**Cd6TeSe5 (R3): choice of strain along [0001] under uniaxial stress for a target mean nearest-neighbour distance**

At what strain along [0001] under uniaxial stress does the mean nearest-neighbour distance of Cd6TeSe5 (R3) reach 2.6310 Å, within 0.0004 Å? Calculations with bond-order in LAMMPS 22 Jul 2025 answer this. Runs are available only at -2, -1, 0, +1 and +2 %.

The first calculation is done at -2 %. It gives 2.6165 Å. A value that is too low calls for a change of setting. It is known that stretching a crystal usually moves its atoms apart. This points to 0 %. With 0 %, the value is 2.6286 Å. The direction was right, the distance too short. A run at +1 % gives 2.6312 Å. The result meets the target within the tolerance. No further runs are needed.